Problem: at which pressure does the mean nearest-neighbour distance of Ti3WSi4 (Pm) reach 2.424 Å, within 0.002 Å? Calculations with MACE-MPA-0 in MACE answer this. Only the following settings are available: 0, 2.5, 5 and 7.5 GPa.

Run one is made at 0 GPa and gives 2.446 Å. Next step: 2.5 GPa, chosen because the value is too high and pressure usually brings the atoms closer together. This run gives 2.435 Å. From the last two runs, a linear estimate gives about 5.0 GPa. Of the settings available, 5 GPa is nearest: 2.425 Å. The run at 5 GPa gives 2.425 Å and so meets the target. The search needed three runs.